Target: density of states near the Fermi level of TaS2 (R3m) equal to 0.771 states/eV per atom (tolerance 0.005 states/eV per atom). Varied: biaxial strain in the (0001) plane. Method: r2SCAN+D3(BJ), the unnamed code. The data set contains runs at -2, -1, 0, +1 and +2 % and at no other settings.

At 0 %, the first calculation yields 0.748 states/eV per atom. The value is below the target, and the direction of change is not yet known. A second run at +1 % gives 0.774 states/eV per atom. This value meets the target within the tolerance, and the search is finished after two runs. Interpolating between the calculated points gives about +0.88 % for exactly 0.771 states/eV per atom.